The target is a density of 5.48 g/cm³ for Cd6Te2SeS3 (P3m1), to within 0.01 g/cm³. The setting varied is biaxial strain in the (11-20) plane, and each run uses LDA in Quantum ESPRESSO. Runs exist for 0, +1, +2 and +3 % only.

The search begins at 0 %, with a result of 5.58 g/cm³. At this point the value is too high. From physics, stretching a crystal usually lowers its density, so +1 % comes next, with a result of 5.54 g/cm³. Moving further in the same direction, to +2 %, gives 5.48 g/cm³. The search is complete after three runs, since the result lies within the tolerance.